Using the unnamed code and PBEsol, we search for the biaxial strain in the (0001) plane at which TiSe (NiAs type) reaches an in-plane stress of -2.097 GPa within 0.500 GPa. Calculations are available only at the following settings: -2.4, -1.2, +1.2 and +2.4 %.

To start, we try -2.4 %, which gives -5.151 GPa.

Physics tells us that more stretching needs more tensile stress. With the current value too low, the search moves to -1.2 %, which gives -2.407 GPa.

So -1.2 % is the answer, giving -2.407 GPa.